### Matching a target band gap in AlAgSiTe4 (I-4) by varying the share of Te replaced by Se

Which share of Te replaced by Se gives AlAgSiTe4 (I-4) a band gap of 1.75 eV, within 0.04 eV? To find out, we ran PBEsol calculations in the unnamed plane-wave code at several settings. Only the settings 0, 25, 50, 75 and 100 % were available for the runs.

Starting at 100 %, we obtain 1.84 eV. Since the value from the first run is too high and that run already used the end of the range, every remaining candidate lies on one side. The next candidate, 75 %, gives 1.75 eV. This is within the tolerance of the target, so the search ends here.